Calculations with PBEsol in the unnamed code determine at which strain along [100] under uniaxial stress the minimum direct gap of AlGa2InO6 (Cm) comes to 2.030 eV within 0.006 eV. The available settings are limited to 0, +1.2, +2.4 and +3.6 %.

Our starting point is 0 %, with a result of 2.158 eV. Since the first run starts from the edge of the range and gives too high a value, the search can only move one way. The run with +1.2 % follows and gives 2.120 eV. A straight line through the last two runs reaches the target at about +4.0 %. The nearest available setting is +3.6 %, which gives 2.030 eV. The result meets the target of 2.030 eV within the tolerance, so the search stops after three runs.